To determine at which pressure the minimum direct gap of Ca2ZnN2 (I4/mmm) comes to 2.036 eV (within 0.005 eV), we performed a series of HSEsol calculations with VASP 6.6.1. All calculations were carried out on structures that had been relaxed beforehand using PBEsol. Runs can be carried out only at 0, 4, 8 and 16 GPa, with no intermediate settings.

Starting at 0 GPa, we obtain 1.966 eV. With the first run placed at one end of the range of settings and its result too low, all remaining candidates lie on a single side. Among them, 4 GPa comes next, and it gives 2.008 eV. According to a linear estimate from the last two runs, the target is reached at about 6.7 GPa. At 8 GPa, the closest available setting, we find 2.038 eV. This agrees with the target of 2.036 eV within the tolerance, and the search therefore ends here.